Target formation energy -0.7344 eV/atom, tolerance 0.0300 eV/atom, among 13 crystals of space group R3m that contain sulfur. Calculations one candidate at a time, LDA in Quantum ESPRESSO 7.5. The table gives the known mean atomic mass of each candidate.

```
candidate    mean atomic mass (u)
Zn3Cd2Se2S3                 67.51
KNbS3                       45.64
AgAuSeS                    103.97
WS2                         82.65
BeCd3Hg3S7                  83.75
Be3CdSe3S                   51.05
Ge4SnSe3S2                  71.03
Mg3BeHg3S7                  64.87
NaAlSeS                     40.25
MgHgS2                      72.25
BeHgS2                      68.43
ZnHgS2                      82.52
MgZn3PbS5                   58.79
```

For crystals of space group R3m that contain sulfur, mean atomic mass and formation energy have mostly risen together in earlier results: a higher mean atomic mass, a higher formation energy. Candidates are picked accordingly. For BeCd3Hg3S7, calculated first, the result is -0.4910 eV/atom. The result is too high. The next candidate is Ge4SnSe3S2, with a lower mean atomic mass of 71.03 u. It gives -0.3147 eV/atom. Contrary to the expected trend, Ge4SnSe3S2 ends up further from the target. The mean atomic mass does not account for everything. A lower mean atomic mass should lower the result. Candidate Be3CdSe3S (51.05 u) gives -0.7368 eV/atom. That matches the target within tolerance. The search ends with this crystal.